Calculations with PBE in the unnamed plane-wave code are carried out on 13 crystals of the NiAs type, one at a time, to find one with a density of 2.4 g/cm³, within 0.4 g/cm³.

Each candidate is listed below together with its mean atomic mass, which is already known.

| candidate | mean atomic mass (u) |
|---|---|
| AgCl | 71.7 |
| SbAs | 98.3 |
| MgO | 20.2 |
| AlH | 14.0 |
| ZnS | 48.7 |
| KCl | 37.3 |
| PbO | 111.6 |
| BeMo | 52.5 |
| CuW | 123.7 |
| PbTe | 167.4 |
| KF | 29.0 |
| WS | 108.0 |
| AlCo | 43.0 |

For crystals of the NiAs type, previous results indicate that the density is mostly higher where the mean atomic mass is higher. The next candidate is chosen on this basis.

Starting with ZnS, the result obtained is 4.8 g/cm³.

Since the result exceeds the target, the next candidate should have a lower mean atomic mass. MgO, at 20.2 u, is selected and yields 3.4 g/cm³.

This is too high, so a crystal with a lower mean atomic mass is chosen next: AlH, with a mean atomic mass of 14.0 u. It gives 2.4 g/cm³.

This crystal meets the criterion, and no further candidates need to be examined.